Using SIESTA 5.4.2 with LDA, we search for the share of Ge replaced by Si at which the mean nearest-neighbour distance of PdPtGe2 (Pmc2_1) comes to 2.461 Å within 0.003 Å. Runs can be carried out at 0, 25, 50, 75 and 100 % but not in between or beyond these settings.

The search begins at 100 %, with a result of 2.420 Å. Next came 50 %, which gave 2.452 Å. It was chosen because the first run, made at the outermost setting, had produced a value that was too low, leaving only the settings on one side. From a linear estimate based on the last two runs, the target lies at about 36 %. Running at 25 %, the nearest available setting, yields 2.459 Å. The result falls within the tolerance, which completes the search in three runs.